The aim here is to find the pressure at which the volume per atom of GeO2 (rutile) reaches 9.398 Å³, within 0.010 Å³. This is done with calculations using rigid-ion Morse in LAMMPS. No settings other than 0, 2, 4 and 8 GPa can be used in the calculations.

A first run is made at 8 GPa, and it gives 9.155 Å³. The current result is too low. From physics it is known that pressure lowers the volume per atom. Following this, the next run used 2 GPa and gave 9.338 Å³. Following a straight line through the last two points, the target should be reached at about 0.0 GPa. At 0 GPa, the closest setting available, the result is 9.404 Å³. This meets the target of 9.398 Å³ within the tolerance, and the search ends.